Choosing from crystals of four elements by density

Among 13 crystals of four elements, the aim is one with a density of 10.26 g/cm³, within 0.30 g/cm³. Candidates are calculated one after another with PET-OMat-S in UPET.

The candidates and their known mean atomic masses are as follows.

| candidate | structure | mean atomic mass (u) |
|---|---|---|
| Ti6AlSiC4 | P-6m2 | 33 |
| Sc2MnFeO6 | Fm-3m | 30 |
| Sr2InPO6 | Fm-3m | 42 |
| Cs4CdNi3F12 | R-3m | 52 |
| K2Ge2CS | P3m1 | 45 |
| AlGaIn2N4 | Aem2 | 48 |
| ZrSi3Ge2C2 | R3m | 43 |
| Al5GaAs5P | Pm | 51 |
| ZrInNiAu | P4mm | 115 |
| Pr2TiCdO6 | Fm-3m | 54 |
| Mn2Fe4CoPt | P4/mmm | 73 |
| Mg2ZnHg2Te5 | Cm | 115 |
| NiPdTe2Se2 | P2 | 96 |

The choice of candidates rests on earlier results for crystals of four elements: those with a higher mean atomic mass mostly have a higher density.

For Cs4CdNi3F12, the first candidate, the result is 4.98 g/cm³. That is too low, so the next candidate has a higher mean atomic mass: ZrInNiAu, at 115 u. It gives 10.24 g/cm³. This crystal is the one being sought, so the search ends after two runs.